Aim of this experiment: find the pressure that brings the mean nearest-neighbour distance of HfTeSe (C2/m) to 2.7389 Å (tolerance 0.0020 Å). Method: rVV10, as implemented in the unnamed plane-wave code. The runs can only be carried out at the following settings: 0, 2, 4 and 6 GPa.

Run 1 is made at 0 GPa. Result: 2.7727 Å. Known from physics: pressure usually brings the atoms closer together. With the current value too high, the search moves to 4 GPa and obtains 2.7398 Å. That is close enough to the target, and no further run is needed.